**MoSeS (P-3m1) and biaxial strain in the (0001) plane: a step-by-step search for a wanted density**

Suppose we want the density of MoSeS (P-3m1) to be 6.141 g/cm³, within 0.010 g/cm³. At which biaxial strain in the (0001) plane does this happen? We find out through calculations with rev-vdW-DF2, run in VASP. Only -1.6, -0.8, 0, +0.8 and +1.6 % are available as settings for the runs, and any answer must be chosen from among them.

Our first calculation, at 0 %, yields 5.990 g/cm³.

Since the result so far is too low and since stretching a crystal usually lowers its density, the sensible next step is -1.6 %. Running it gives 6.142 g/cm³.

That result is close enough to the target, 6.141 g/cm³, and the search ends after two runs.

Between the runs, the value would pass through exactly 6.141 g/cm³ at about -1.589 %, according to interpolation.